Target: in-plane stress of TiNbO4 (Pmn2_1) equal to 8.318 GPa (tolerance 0.900 GPa). Varied: biaxial strain in the (100) plane. Method: PBEsol, VASP 6.6.1. No runs are provided outside the set -2.4, -1.2, +1.2 and +2.4 %.

Starting value: -4.792 GPa at -1.2 %. Value so far: too low. Physically, more stretching needs more tensile stress. The search therefore moves to +1.2 %, with the result 4.493 GPa. The last two runs, joined by a straight line, give an estimate of +2.2 %. At +2.4 %, the nearest setting available, the result is 8.589 GPa. This value meets the target within the tolerance, and the search is finished after three runs.